### A search for a target effective electron mass of Ge3Sn3N8 (Imm2) by adjusting the share of Ge replaced by Si

At which share of Ge replaced by Si does the effective electron mass of Ge3Sn3N8 (Imm2) come to 0.198 mₑ, within 0.010 mₑ? This is answered with calculations using HLE16 in VASP 6.6.1. The crystal structures had been relaxed with HSE06 before these calculations. The choice is limited to 0, 33.3, 66.7 and 100 %, because runs were possible only at these settings.

A first run at 100 % results in 0.242 mₑ. With the first run at the limit of the range and its value too high, only the settings on the far side were left to try. 66.7 % came next and gave 0.217 mₑ. A straight line through the last two runs reaches the target at about 41 %. The nearest available setting is 33.3 %, which gives 0.163 mₑ. The neighbouring settings 33.3 % and 66.7 % gave results on either side of 0.198 mₑ, but neither came within the tolerance. The closer of the two was 66.7 %, with 0.217 mₑ. A straight line between the two results reaches 0.198 mₑ at about 55 %.